To identify which of 11 crystals of three elements has a band gap of 1.16 eV, within 0.10 eV, candidates are calculated singly with LDA in CP2K. The crystal structures had been relaxed beforehand with PBEsol. Each candidate is listed below with its mean atomic mass, which is already known.

```
candidate,mean atomic mass (u)
K3Cu3P2 (R-3m),46
In2SbAs (P-4m2),107
Rb2SnF6 (P-3m1),45
Ge3N2O3 (Cmc2_1),37
CrGe2S3 (Immm),49
Ga3AlN4 (Cm),37
Rb2CaH4 (I4/mmm),31
InAsO4 (P3_121),42
MnCoNi (P3m1),58
Mn3InO6 (R3),38
MnCrP2 (Pnnm),42
```

Among crystals of three elements, those with a higher mean atomic mass have mostly had a smaller band gap in earlier results, and the search uses this as a guide.

The calculation for CrGe2S3, chosen first, gives a band gap of 0.00 eV.

Since the value falls short of the target, a crystal with a lower mean atomic mass is chosen next. This is Ge3N2O3, at 37 u, which gives 1.23 eV.

This lies inside the tolerance, which identifies this crystal as the one sought.